Search over biaxial strain in the (001) plane for a target density of MnPt3O8 (C2/m)

Goal: the biaxial strain in the (001) plane at which the density of MnPt3O8 (C2/m) reaches 10.066 g/cm³, within 0.010 g/cm³. Calculations use PBE in VASP 6.6.1. The choice is limited to -1.5, -0.75, 0, +0.75 and +1.5 %. Runs at other settings are not possible.

The search starts at 0 %, which gives 9.946 g/cm³.

Current value: too low. Since stretching a crystal usually lowers its density, the search moves toward −1.5 %. The run at −1.5 % gives 10.065 g/cm³.

The target was 10.066 g/cm³. This result is within the tolerance. No further runs are needed.